Among 9 crystals that contain antimony, we look for one whose mean nearest-neighbour distance equals 3.005 Å to within 0.020 Å. The mean nearest-neighbour distance is calculated with WC in SIESTA, one candidate after another. As a guide, the following table gives the known mean atomic mass of each candidate.

| candidate | mean atomic mass (u) |
|---|---|
| BaMnSb2 (I4/mmm) | 108.95 |
| Na7Pt4Sb (R3) | 88.58 |
| CuAgPdSb (F-43m) | 99.90 |
| Ca3Ag3Sb2As (P-62m) | 84.70 |
| In4Sb3I3 (P2/m) | 120.53 |
| InNi2CuSb (P3m1) | 83.50 |
| VFeSb (half-Heusler) | 76.18 |
| GeSb2Te4 (R-3m) | 118.08 |
| Zn3Sb2 (Pn-3m) | 87.93 |

Since earlier results for crystals that contain antimony mostly pair a higher mean atomic mass with a larger mean nearest-neighbour distance, we can use the mean atomic mass to steer the search among these candidates. The first candidate is Ca3Ag3Sb2As, and the calculation gives a mean nearest-neighbour distance of 2.882 Å. To raise the result, a candidate with a higher mean atomic mass is selected: CuAgPdSb (99.90 u), giving 2.788 Å. Against the rule of thumb, the result for CuAgPdSb moved away from the target, so the mean atomic mass alone does not settle the matter. We proceed with the next step. Since the value is too low, the search turns to a higher mean atomic mass, choosing GeSb2Te4 (118.08 u). It gives 3.011 Å. That falls within the tolerance, so the search ends here with this crystal after three runs.